### Looking through crystals that contain zinc for the right volume per atom

Which of the 11 crystals that contain zinc has a volume per atom of 26.80 Å³, give or take 0.60 Å³? I checked one candidate at a time with PET-MAD-S 1.6 calculations in UPET.

The mean atomic mass was already known for every candidate, as listed below.

```
candidate    structure  mean atomic mass (u)
Zn3Cd4Te7         Imm2                 109.9
Zn2Cd2TeSe3       Pmm2                  90.0
ZnCd5Se6            R3                  91.8
Zn2CdS3           P3m1                  56.6
Zn3Cd2SeS4       I-4m2                  62.8
ZnSe         rock salt                  72.2
MgZn           WC type                  44.8
ZnCd2S3          I-4m2                  64.4
MgZn4In3Pt4       Pmm2                 117.6
MgZn2CdO4         Amm2                  41.4
Zn2Be             Amm2                  46.6
```

The guide here was a trend from earlier results for crystals that contain zinc, in which a higher mean atomic mass mostly comes with a larger volume per atom.

I started with ZnCd2S3, which gave 23.28 Å³. Too low, so I picked ZnSe, whose mean atomic mass of 72.2 u is higher. Its result was 18.77 Å³. For ZnSe the result went the opposite way from what the mean atomic mass suggested, so the mean atomic mass is not the only factor. With the result too low, Zn3Cd4Te7 came next because of its higher mean atomic mass (109.9 u). It gave 32.20 Å³. A straight line through the last two results puts the target at a mean atomic mass of about 94.7 u. Of the candidates left, ZnCd5Se6 comes nearest (91.8 u), and it gave 27.71 Å³. The last two results, joined by a straight line, point to a mean atomic mass of about 88.1 u. Among those left, Zn2Cd2TeSe3 is closest with 90.0 u. Its result was 27.06 Å³. Since this is within the tolerance, this crystal is the answer, found after five runs.